My question here is simple: what strain along [100] under uniaxial stress brings the minimum direct gap of Y2Si2O7 (P2_1/m) to 7.130 eV, give or take 0.004 eV? To find out, I ran HSE06@PBE calculations in GPAW. Before these calculations, I had relaxed the crystal structures with PBEsol. The settings available to me were limited to -2, -1, 0, +1 and +2 %.

I began with 0 %, which gives 7.185 eV. Too high, but a single run does not show which way the value moves. A second run at -1 % gives 7.203 eV.

Fitting a straight line to the last two runs points to about +3.1 %. The nearest setting, +2 %, gives 7.131 eV. Since this is within the tolerance, there was no need for another run.